**Adjusting biaxial strain in the (0001) plane to reach a set mean nearest-neighbour distance for RbMgF3 (P6_3/mmc)**

The mean nearest-neighbour distance of RbMgF3 (P6_3/mmc) is to be brought to 2.193 Å (tolerance 0.001 Å) by varying the biaxial strain in the (0001) plane. Each run uses PBEsol in GPAW. Settings that can be run are limited to -1.2, 0, +1.2 and +2.4 %.

The first calculation, at 0 %, yields 2.177 Å.

With the value too low, +2.4 % is taken next, since stretching a crystal usually moves its atoms apart. Obtained: 2.193 Å. The target was 2.193 Å, and this result is within tolerance. Done.